## Searching films that contain germanium for a target work function

The task is to find, among 12 films that contain germanium, a crystal with a work function of 4.80 eV, to within 0.02 eV, calculating one candidate at a time with PBEsol in the unnamed plane-wave code.

The earlier calculations give us the mean nearest-neighbour distance of every candidate, as the table shows:

<table>
<tr><th>candidate</th><th>crystal structure</th><th>film</th><th>mean nearest-neighbour distance (Å)</th></tr>
<tr><td>Si3Ge6SnPb2(10-10)</td><td>P31m</td><td>12.4 Å</td><td>2.4880</td></tr>
<tr><td>ReGe2(100)</td><td>C2/m</td><td>16.0 Å</td><td>2.5248</td></tr>
<tr><td>NiPd2RuGe2(001)</td><td>P-4m2</td><td>19.2 Å</td><td>2.4535</td></tr>
<tr><td>TiSiGe(110)</td><td>Fdd2</td><td>8.5 Å</td><td>2.5524</td></tr>
<tr><td>PdGe(010)</td><td>Pnma</td><td>5.4 Å</td><td>2.4542</td></tr>
<tr><td>ThCuAgGe2(100)</td><td>–</td><td>8 Å, Ag at the surface</td><td>2.5845</td></tr>
<tr><td>Nb3Si3GeAs2(100)</td><td>–</td><td>10 Å, Ge at the surface</td><td>2.5656</td></tr>
<tr><td>Th3Zr2Ge10(001)</td><td>–</td><td>10 Å, Zr at the surface</td><td>2.6953</td></tr>
<tr><td>YPt2Ge2(110)</td><td>P4/nmm</td><td>6.3 Å</td><td>2.5709</td></tr>
<tr><td>RhGe(001)</td><td>P2_13</td><td>9.7 Å</td><td>2.4759</td></tr>
<tr><td>Si3GeC(010)</td><td>Cm</td><td>5.3 Å</td><td>2.0255</td></tr>
<tr><td>CoGe(010)</td><td>C2/m</td><td>9.3 Å</td><td>2.3379</td></tr>
</table>

So, going by earlier results for films that contain germanium, a larger mean nearest-neighbour distance mostly means a smaller work function, and that is how the candidate is chosen.

First up is RhGe(001), which gives 4.59 eV. We're below the target, so we pick CoGe(010), whose mean nearest-neighbour distance of 2.3379 Å is smaller. That gives 4.91 eV. Following a straight line through the last two results lands at a mean nearest-neighbour distance near 2.3853 Å. NiPd2RuGe2(001), at 2.4535 Å, is the nearest remaining match, and it gives 4.80 eV. That settles it: this crystal is the one we were looking for.